The task is to pick, from 14 crystals of space group P3m1, a crystal whose maximum zone-centre phonon frequency without LO shift is 316.9 cm⁻¹, within 20.0 cm⁻¹. The maximum zone-centre phonon frequency without LO shift is computed with SevenNet-0 in SevenNet 0.13.0, one candidate after another.

For each candidate we already have the mean nearest-neighbour distance from earlier calculations:

\begin{tabular}{lr}
\hline
candidate & mean nearest-neighbour distance (Å) \\
\hline
In2Au3Pd3Sn & 2.7483 \\
In6AsP5 & 2.5768 \\
MgCdCu2O4 & 2.0239 \\
AlBiAsP & 2.5487 \\
ZrHfVN3 & 2.1805 \\
ZnInNiSn & 2.5874 \\
Zn2PbSeS2 & 2.4992 \\
Al2CuPt & 2.5023 \\
TiTaNb2Co8 & 2.4926 \\
Mn3Ni2PtSb3 & 2.5553 \\
Si3CO8 & 1.5086 \\
Zn2TeSe & 2.5442 \\
Ge2Sn4Te5Se & 2.9699 \\
In3SbAsP & 2.6536 \\
\hline
\end{tabular}

For crystals of space group P3m1, earlier results show that those with a larger mean nearest-neighbour distance mostly have a lower maximum zone-centre phonon frequency without LO shift. That helps decide which candidate to try next.

Starting with In2Au3Pd3Sn, the calculated maximum zone-centre phonon frequency without LO shift is 157.1 cm⁻¹.

Too low, so the next choice is Mn3Ni2PtSb3, whose mean nearest-neighbour distance is smaller at 2.5553 Å. The result is 197.0 cm⁻¹.

The linear estimate from the last two results is a mean nearest-neighbour distance of roughly 1.9753 Å. MgCdCu2O4, with 2.0239 Å, is the closest of those left, and its result is 464.1 cm⁻¹.

A straight line through the last two results puts the target at a mean nearest-neighbour distance of about 2.3168 Å. Of the remaining candidates, ZrHfVN3 is closest, at 2.1805 Å, and it gives 541.7 cm⁻¹.

With ZrHfVN3 the value went the wrong way, contrary to the expected trend. The mean nearest-neighbour distance clearly does not determine everything. Since the result is too high, I moved to a crystal with a larger mean nearest-neighbour distance, namely TiTaNb2Co8 (2.4926 Å), which gives 320.6 cm⁻¹.

With this result the crystal counts as a match for 316.9 cm⁻¹, and no further candidates need to be checked.